The aim here is to find the pressure at which the net spin moment per atom of La2AlFeO6 (P4/mmm) reaches 0.240 μB, within 0.003 μB. Calculations with vdW-DF-cx in VASP 6.6.1 provide the answer. All values refer to crystal structures that were relaxed beforehand with PBE. Because runs can only be performed at 0, 5, 10 and 20 GPa, the question comes down to choosing among these settings.

To begin with, a run at 0 GPa gives 0.249 μB. The search began at the edge of the range, where the result turned out too high. That narrowed the options to settings on one side only, and the following run, with 5 GPa, gives 0.246 μB. Heading the right way but not yet far enough, the search pushes on to 10 GPa, where the result is 0.239 μB. This is within the tolerance of the target value, so no further runs are needed. To reach exactly 0.240 μB, interpolation between the runs points to about 9.29 GPa.